We want the density of Ti3SiSe8 (C2/m) to come to 5.233 g/cm³, within 0.006 g/cm³, by changing the biaxial strain in the (100) plane. Calculations with PET-OMat-S in UPET show when it does. Keep in mind that runs can be done at -2.4, -1.6, -0.8 and 0 % and nowhere in between.

At 0 %, the first result is 5.101 g/cm³. Because stretching a crystal usually lowers its density, a value that is too low points to −1.6 %. That run gives 5.184 g/cm³. Draw a straight line through the last two results: it hits the target near −2.54 %. The nearest setting we can use is −2.4 %, and it gives 5.229 g/cm³. This meets the target within the tolerance, and the search ends.